Among 13 crystals of four elements, one with a minimum direct gap of 1.971 eV within 0.200 eV is searched for. Each candidate is calculated in turn with HSE06 using VASP. All structures had been relaxed with r2SCAN before the values were calculated.

For each candidate, the known mean atomic mass is given in the following table.

| candidate | structure | mean atomic mass (u) |
|---|---|---|
| LuScSi2O7 | C2/c | 35.3 |
| ZnCdHgS3 | Imm2 | 79.1 |
| K2TaNbO6 | Fm-3m | 44.8 |
| SrAl2PbO6 | I-42m | 44.5 |
| AlIn2SbAs2 | I-4m2 | 88.0 |
| Mg2AlAuTe4 | I-42m | 97.9 |
| Na3In2CoO6 | C2/m | 37.8 |
| YSc2AlO6 | R-3 | 30.2 |
| La2YCu3O6 | C2/m | 54.4 |
| YSc2BN4 | Pmmm | 30.7 |
| Mg2GeSnP4 | I-4 | 45.5 |
| NbInPb2O6 | P4/mmm | 71.8 |
| MgTi2ZnO6 | C2/c | 28.1 |

In choosing among the candidates, use is made of the observation that, for crystals of four elements, a higher mean atomic mass mostly goes with a smaller minimum direct gap.

The search starts with LuScSi2O7, for which 6.507 eV is obtained. The result is too high. Mg2AlAuTe4, whose mean atomic mass is higher at 97.9 u, follows and gives 2.039 eV. The search among the crystals ends here, since this one fulfils the condition.